## Which share of Zr replaced by Nb brings ZrC (rock salt) to the target lattice parameter a?

We want the share of Zr replaced by Nb that brings the lattice parameter a of ZrC (rock salt) to 4.66 Å, allowing 0.02 Å either way. Calculations with PBE in VASP settle this. Calculations are only available at the following settings: 0, 33.3, 66.7 and 100 %.

We start at 66.7 %, which gives 4.55 Å. Too low so far. Since one run gives no direction, we add a run at 0 % and get 4.71 Å.

A linear estimate based on the last two runs gives about 21 %. The closest available choice is 33.3 %, which yields 4.63 Å. This one does not resolve. The target, 4.66 Å, falls between the results for the neighbouring settings 0 % and 33.3 %, and both are outside the tolerance. 33.3 % is the closer of the two, giving 4.63 Å. A straight-line estimate places the target at about 21 %.